Among 10 crystals that contain lanthanum, I looked for one with a density of states near the Fermi level of 0.17 states/eV per atom (within 0.03 states/eV per atom), calculating candidates one by one with AM05 in SIESTA. The mean nearest-neighbour distance of each candidate is known from earlier calculations and is listed below.

```json
[
  {"candidate": "LaPb3", "structure": "Cu3Au type", "mean nearest-neighbour distance (Å)": 3.4793},
  {"candidate": "LaTiSeO2", "structure": "P4/mmm", "mean nearest-neighbour distance (Å)": 2.2696},
  {"candidate": "LaNi2Ge2", "structure": "I4/mmm", "mean nearest-neighbour distance (Å)": 2.5378},
  {"candidate": "LaAl3Ag", "structure": "I4mm", "mean nearest-neighbour distance (Å)": 2.6895},
  {"candidate": "LiLaCdSb2", "structure": "Pmmm", "mean nearest-neighbour distance (Å)": 2.9998},
  {"candidate": "LaS", "structure": "rock salt", "mean nearest-neighbour distance (Å)": 2.9183},
  {"candidate": "LaSb", "structure": "rock salt", "mean nearest-neighbour distance (Å)": 3.2331},
  {"candidate": "LaBi3", "structure": "Cu3Au type", "mean nearest-neighbour distance (Å)": 3.5244},
  {"candidate": "SrLa", "structure": "Cmmm", "mean nearest-neighbour distance (Å)": 3.7424},
  {"candidate": "LaTi2SbO6", "structure": "Cm", "mean nearest-neighbour distance (Å)": 2.0220}
]
```

For crystals that contain lanthanum, previous results indicate that the mean nearest-neighbour distance and the density of states near the Fermi level tend to rise together: where the mean nearest-neighbour distance is larger, the density of states near the Fermi level is mostly higher as well. This informs the order of candidates.

The calculation for LaTiSeO2, the first candidate, gives 0.36 states/eV per atom. Since the result is above the target, I chose a crystal with a smaller mean nearest-neighbour distance, namely LaTi2SbO6 (2.0220 Å), which gave 0.15 states/eV per atom. This crystal is therefore the one that was sought.